### Searching films that contain titanium for a target density of states near the Fermi level

The aim is to find, among 8 films that contain titanium, one whose density of states near the Fermi level is 1.01 states/eV per atom to within 0.02 states/eV per atom. Each candidate is calculated in turn with PBEsol, using Quantum ESPRESSO.

For each candidate, the mean nearest-neighbour distance from earlier calculations is as follows.

| candidate | crystal structure | film | mean nearest-neighbour distance (Å) |
|---|---|---|---|
| Ti4VCN4(001) | Immm | 14.9 Å | 2.0536 |
| Ti2CN(100) | Pmmn | 4.5 Å | 2.0621 |
| TiTaC2(110) | P4/mmm | 8.8 Å | 2.1179 |
| HfTiNbN3(010) | Imm2 | 4.4 Å | 2.1343 |
| TiTaRu2(100) | Pmma | 6.6 Å | 2.6089 |
| TiIrO4(010) | P2_1/c | 6.9 Å | 1.8749 |
| Ti2CuAg(110) | P4mm | 4.5 Å | 2.5344 |
| Ti2VCN2(010) | Immm | 4.2 Å | 2.0005 |

For films that contain titanium, earlier calculations suggest that the mean nearest-neighbour distance and the density of states near the Fermi level tend to rise together: a larger mean nearest-neighbour distance mostly means a higher density of states near the Fermi level. That guides which candidate to try.

We start with Ti4VCN4(001), which gives a density of states near the Fermi level of 0.40 states/eV per atom. That is too low, so a crystal with a larger mean nearest-neighbour distance is next: Ti2CuAg(110), whose mean nearest-neighbour distance is 2.5344 Å. It gives 1.29 states/eV per atom. The result is too high, so the next mean nearest-neighbour distance should be smaller. HfTiNbN3(010) has 2.1343 Å. It gives 0.51 states/eV per atom. We are closing this search with no hit. Judging by the results so far and the rule we searched by, the mean nearest-neighbour distance of the wanted crystal should lie between 2.1343 Å and 2.5344 Å. None of the untried candidates has a mean nearest-neighbour distance in that interval. The closest was Ti2CuAg(110), with 1.29 states/eV per atom.